# Matching a required Debye temperature within crystals that contain chromium

Which of 15 crystals that contain chromium has a Debye temperature of 438 K, within 20 K? The Debye temperature is calculated with PBEsol in the unnamed code for one candidate at a time.

For each candidate, the mean nearest-neighbour distance is known from earlier calculations and is given below.

| candidate | mean nearest-neighbour distance (Å) |
|---|---|
| V2CrRh5 (Amm2) | 2.6096 |
| CrPd4 (I4/m) | 2.7063 |
| Cr2Pd3Pt3 (Fmmm) | 2.7184 |
| MgCr2Se4 (spinel) | 2.5208 |
| TaCrC2 (P4/mmm) | 2.1455 |
| CrRe2MoO12 (I4/mmm) | 1.8333 |
| Na3CrF6 (P-31c) | 2.0186 |
| Cr5W2 (C2/m) | 2.4885 |
| VCrCN (P4/mmm) | 2.0248 |
| TiCrO3 (R3c) | 1.9590 |
| Ti2CrN3 (C2/m) | 2.0603 |
| Cr2Pd3Pt5 (Pm) | 2.6998 |
| CrCoRuSi (F-43m) | 2.4806 |
| Na3CrBr6 (P-31c) | 2.6268 |
| CaCr2O4 (I4_1/amd) | 2.0051 |

Within crystals that contain chromium, earlier results link a larger mean nearest-neighbour distance to a smaller value of Debye temperature in most cases. The candidates are chosen accordingly.

The search starts with Na3CrBr6, whose Debye temperature comes out as 148 K. This result is too low, so the next candidate has a smaller mean nearest-neighbour distance: TaCrC2, with 2.1455 Å. It gives 647 K. This result is too high, so the next candidate has a larger mean nearest-neighbour distance: CrCoRuSi, with 2.4806 Å. It gives 451 K. With this result the search for a crystal matching 438 K is complete.